The question is which of 9 sheets that contain tin has an electron affinity of 6.348 eV, to within 0.050 eV. To answer it, we calculate the electron affinity candidate by candidate, using r2SCAN in GPAW. The crystal structures themselves come from an earlier relaxation with PBE+D3(BJ), a separate method.

Here is the band gap for each candidate, as found in earlier calculations:

| candidate | form | band gap (eV) |
|---|---|---|
| PtSnS4 | 2 layers | 1.44 |
| GeSnSe4 | 2 layers | 0.36 |
| SnS2 | single layer | 1.91 |
| TiSnS4 | single layer | 0.30 |
| SnSe2 | single layer | 1.05 |
| HfSnSe4 | single layer | 0.90 |
| ZrSnS4 | single layer | 0.60 |
| HfSn3Se8 | single layer | 0.33 |
| PtSnSe2S2 | single layer | 1.44 |

For sheets that contain tin, a larger band gap mostly goes with a smaller electron affinity, as earlier results show. That helps us decide which candidate to try.

We start with HfSn3Se8. Its electron affinity comes out as 5.788 eV. We are below the target, which points to a smaller band gap. The next candidate is TiSnS4, with a band gap of 0.30 eV, and it gives 6.361 eV. That is the crystal we wanted. The search ends here.